We want to find the thickness of a film with (110) faces at which AlN (zinc blende) has a mean nearest-neighbour distance of 1.8034 Å, give or take 0.0001 Å. To do so, we run calculations with LDA in CP2K 2026.2. It helps to keep in mind that the calculations cover just 4.7, 6.2, 7.8 and 9.3 Å, and nothing beyond these settings.

Starting at 6.2 Å, the calculation returns 1.8036 Å. Since the result lies above the target and one run says nothing about the trend, a second run follows at 9.3 Å. The result is 1.8266 Å. That step moved the result away from the target. Turning around, we try 4.7 Å and get 1.8034 Å. This result is within the tolerance, which brings the search to an end.